We look among 12 sheets that contain zirconium for an energy above the bulk of 0.56 J/m² within 0.01 J/m², calculating one candidate after another with MACE-MPA-0+D3(BJ) in MACE.

Earlier calculations give the mean nearest-neighbour distance of each candidate:

\begin{tabular}{lrr}
\hline
candidate & form & mean nearest-neighbour distance (Å) \\
\hline
ZrSn2Se3S3 & 2 layers & 2.6061 \\
Zr3HfSe8 & single layer & 2.6875 \\
ZrAsBr & single layer & 2.6992 \\
ZrTiP2Cl2 & 2 layers & 2.4956 \\
ZrPbS2F2 & single layer & 2.4642 \\
Zr3Se2S4 & 2 layers & 2.5815 \\
ZrSn2S6 & 2 layers & 2.5652 \\
ZrBrN & 3 layers & 2.3584 \\
ZrTiI2N2 & single layer & 2.3438 \\
ZrSeS & 3 layers & 2.6047 \\
ZrSnS4 & 4 layers & 2.5680 \\
CeZrS2O2 & single layer & 2.3705 \\
\hline
\end{tabular}

For sheets that contain zirconium, earlier results link a larger mean nearest-neighbour distance mostly to a higher energy above the bulk. The next candidate is picked accordingly. Start with ZrSnS4: 0.45 J/m². The result is too low. ZrSn2Se3S3, with the larger mean nearest-neighbour distance of 2.6061 Å, follows and gives 0.40 J/m². Against the rule of thumb, ZrSn2Se3S3 lands further from the target. Mean nearest-neighbour distance alone does not decide, and the search goes on. With the value too low, a candidate with a larger mean nearest-neighbour distance follows. ZrAsBr, whose mean nearest-neighbour distance is 2.6992 Å, gives 0.56 J/m². The result meets 0.56 J/m² within the tolerance, and this crystal is the one looked for.